Finding the strain along [100] under uniaxial stress that gives Al7Ni (Cmmm) a chosen mean nearest-neighbour distance

Here we search for the strain along [100] under uniaxial stress that gives Al7Ni (Cmmm) a mean nearest-neighbour distance of 2.6181 Å, to within 0.0009 Å. The calculations are done with PBE, using GPAW. Before we look for an answer, keep in mind that calculations can only be run at a fixed set of settings, namely -3, -2, -1 and 0 %.

The first run, at 0 %, gives 2.6308 Å.

Let us use what we know from physics. The current value is too high, and stretching a crystal usually moves its atoms apart. That points us toward -2 %, and the calculation gives 2.6175 Å. This is close enough to the target of 2.6181 Å, so the search ends after two runs.